# Finding the thickness of a hydrogen-capped film with (110) faces that gives SiC (zinc blende) a chosen ionisation energy

The task here is to find the thickness of a hydrogen-capped film with (110) faces that brings the ionisation energy of SiC (zinc blende) to 5.668 eV, with a tolerance of 0.006 eV. The answer comes from calculations with HSE06@PBE using GPAW 26.7.0. Before these calculations, the structures had been relaxed with another method, PBE. Calculations are available only at the following settings: 6.2, 10.8, 15.5 and 20.1 Å.

A first run at 6.2 Å yields 5.772 eV. Since the first run already sat at one end of the range of settings and its value was too high, the remaining candidates all lie on one side of it. Of these, 15.5 Å comes next, and it gives 5.650 eV. The target lies between the results at 6.2 Å and 15.5 Å, so the next run is at 10.8 Å, between the two. It gives 5.671 eV. This is within the tolerance of the target, so the search ends here.

For reference, the runs described above are collected in the following table, in the order they were carried out.

```json
[
  {"thickness (Å)": 6.2, "ionisation energy (eV)": 5.772},
  {"thickness (Å)": 15.5, "ionisation energy (eV)": 5.650},
  {"thickness (Å)": 10.8, "ionisation energy (eV)": 5.671}
]
```